To find which of 12 films that contain gallium has an ionisation energy of 5.27 eV within 0.06 eV, I calculated the candidates one by one with PBE+D3(BJ) in CP2K. I took the geometries from a prior relaxation with PBEsol. For reference, the candidates and their band gap, known from earlier calculations, are:

```
candidate          crystal structure    film  band gap (eV)
GaAs(11-20)                 wurtzite  12.0 Å          1.178
GaInP2(110)                   Pmn2_1   7.1 Å          1.006
Ga3NO3(0001)                  P6_3/m   7.8 Å          0.763
Ga2O3(0001)                     R-3c   4.5 Å          2.450
AlGa3In2N6(10-10)               P31m   9.9 Å          1.251
AgGaS2(110)                    I-42d  10.0 Å          1.743
InGaZnO4(11-20)                  R3m   8.3 Å          1.413
Al2GaSb2As(100)                 Imm2   8.5 Å          0.847
GaP(110)                 zinc blende  17.3 Å          1.049
GaAlN2(010)                   Pmc2_1   5.4 Å          2.358
AlGa4AsP4(100)                  Imm2   7.8 Å          1.176
GaAuO3(010)                       Cc  18.8 Å          1.336
```

In earlier results for films that contain gallium, the ones whose band gap is larger mostly have an ionisation energy that is higher. This trend, which I apply only within films that contain gallium, guided the choice. The first candidate is InGaZnO4(11-20), whose ionisation energy comes out as 6.10 eV. Because this is too high, I picked Ga3NO3(0001) next, with a smaller band gap (0.763 eV). The calculation yields 5.32 eV. This crystal is therefore the one I was looking for.